We ask what strain along a shortest lattice vector under uniaxial stress brings the minimum direct gap of Mo2Se3S (single layer) to 1.583 eV, allowing a deviation of 0.006 eV. The answer is sought through calculations with PBEsol in VASP. At our disposal are runs at the settings 0, +0.8, +1.6 and +3.2 % and at no others, and it is within this set that the answer has to be found.

At +3.2 %, the starting point, the result is 1.485 eV. The search began at an end of the available settings, where the result proved too low. With every remaining option on the opposite side, the natural next step was +1.6 %, and it produced 1.551 eV. On a linear estimate based on the last two runs the target lies at roughly +0.82 %. Of the settings available, +0.8 % comes closest, and there the result is 1.580 eV. This lies within the tolerance, and the search ends here.